Finding a wanted maximum zone-centre phonon frequency without LO shift among crystals of space group P-31m

The task is to find, among 9 crystals of space group P-31m, a crystal whose maximum zone-centre phonon frequency without LO shift is 649.9 cm⁻¹ to within 20.0 cm⁻¹. I run PBEsol calculations in the unnamed code for one candidate after another. For each candidate, the mean nearest-neighbour distance is known from earlier calculations and is given here.

```
candidate,mean nearest-neighbour distance (Å)
Co7Ni2,2.44
Nb6CN2,2.15
Ti6NO2,2.06
Ti2N,2.07
Mn2ZnO6,1.86
Mn2FeAs6C6,1.86
Ni2Cu7,2.49
Ag2Pd7,2.75
FeCo8Ni3,2.45
```

Within crystals of space group P-31m, the earlier data show that a larger mean nearest-neighbour distance usually means a lower maximum zone-centre phonon frequency without LO shift. This guides which crystal I look at next.

First I calculate Ti6NO2, which gives 595.8 cm⁻¹. That is too low, so I turn to a crystal with a smaller mean nearest-neighbour distance: Mn2ZnO6, whose mean nearest-neighbour distance is 1.86 Å. It gives 660.1 cm⁻¹. With this crystal I have found the one with 649.9 cm⁻¹, after two runs in all.